**Identification of a crystal with a given Grüneisen parameter among crystals of space group C2/m**

One of 11 crystals of space group C2/m is to be identified whose Grüneisen parameter comes to 1.50, within 0.02. The candidates are calculated in turn with PET-OMAD-S in UPET 0.3.1. For each candidate, the table below gives the Debye temperature obtained in previous calculations.

| candidate | elastic Debye temperature (K) |
|---|---|
| CsK2La3S6 | 238.34 |
| Sc2GaCu3O6 | 453.47 |
| TaP2 | 453.07 |
| TaSb2 | 306.76 |
| Ga2InCu3O6 | 424.84 |
| Ca2MgC3N6 | 439.25 |
| TaAs2 | 361.73 |
| NaLi2Co3O6 | 701.47 |
| BaSrMg4Sb4 | 247.51 |
| Mg3Sb2 | 245.80 |
| NbP2 | 532.31 |

For crystals of space group C2/m, previous calculations indicate that the Grüneisen parameter is mostly smaller where the Debye temperature is higher. The candidates are selected on this basis. The first candidate is NbP2, whose Grüneisen parameter comes out as 0.97. This is too low, so a crystal with a lower Debye temperature is taken next: TaAs2, with a Debye temperature of 361.73 K. It gives 1.24. Being below the target, the result points to a crystal with a lower Debye temperature. For BaSrMg4Sb4, with 247.51 K, the calculation gives 1.28. The result falls short of the target. The next candidate is therefore CsK2La3S6, whose Debye temperature is lower at 238.34 K. Its result is 2.08. Since the value is too high, the search moves to a higher Debye temperature and takes Mg3Sb2 (245.80 K), which yields 1.49. With this result the search among the crystals is complete, after five runs.